Picking a crystal by its density from among crystals that contain barium

Using SevenNet-0+D3(BJ) in SevenNet 0.13.0, I searched 12 crystals that contain barium for a density of 4.758 g/cm³, within 0.080 g/cm³, one calculation at a time.

I started from the known mean atomic mass of each candidate:

```
candidate               mean atomic mass (u)
Ba2TiSnO6 (Fm-3m)                      53.72
BaSrHf2O6 (P4/mmm)                     67.79
Ba2InSbSe5 (Cmc2_1)                   100.68
BaTiO3 (R3m)                           46.64
Ba3ZrTi2O9 (Cmm2)                      49.53
BaSrCa2Ti4O12 (I4/mmm)                 34.43
BaO2 (Pnma)                            56.44
BaSrZrTiO6 (P4_2/m)                    46.00
BaSrTiSnO6 (Pmmm)                      48.75
Ba2ZrPbO6 (P4/mmm)                     66.91
BaSr2MgGe2O8 (P-3m1)                   43.58
Ba4Zr2HfPbO12 (I4/mmm)                 65.47
```

Earlier results offer a useful hint for crystals that contain barium. Those with a higher mean atomic mass mostly also have a higher density, so I chose with that in mind.

I began with Ba4Zr2HfPbO12 and got 7.147 g/cm³. Since the value is too high, I chose BaSrCa2Ti4O12, with a mean atomic mass of 34.43 u, which is lower. The result is 4.767 g/cm³. So this is the crystal the search was meant to find.